Searching crystals of space group P3m1 for a given Fermi velocity

Which of 9 crystals of space group P3m1 has a Fermi velocity of 2.556 ×10⁵ m/s, to within 0.090 ×10⁵ m/s? We calculate the Fermi velocity for one candidate at a time, using revTPSS in VASP 6.6.1. We start from structures that had already been relaxed with r2SCAN.

We begin with the mean atomic mass, already known for each candidate and collected in the table.

```json
[
  {"candidate": "AlCoCuIr", "mean atomic mass (u)": 85},
  {"candidate": "CoCuAgIr", "mean atomic mass (u)": 106},
  {"candidate": "Ta2CN", "mean atomic mass (u)": 97},
  {"candidate": "AlWC2", "mean atomic mass (u)": 59},
  {"candidate": "WSiC2", "mean atomic mass (u)": 59},
  {"candidate": "CoNiCuIr", "mean atomic mass (u)": 93},
  {"candidate": "AlCuO2", "mean atomic mass (u)": 31},
  {"candidate": "CuAgAuSn", "mean atomic mass (u)": 122},
  {"candidate": "CoCuRhIr", "mean atomic mass (u)": 104}
]
```

Among crystals of space group P3m1, earlier results show that a higher mean atomic mass mostly goes with a higher Fermi velocity. This trend helps us decide which candidate to try next.

We start with CoCuAgIr, for which the calculation gives 3.659 ×10⁵ m/s.

This is too high, so we turn to a crystal with a lower mean atomic mass: CoNiCuIr, whose mean atomic mass is 93 u. It gives 3.114 ×10⁵ m/s.

A linear estimate from the last two points places the target at a mean atomic mass of roughly 80 u. We therefore take AlCoCuIr (85 u), the nearest of those left, and obtain 2.547 ×10⁵ m/s.

This crystal is therefore the one we were looking for.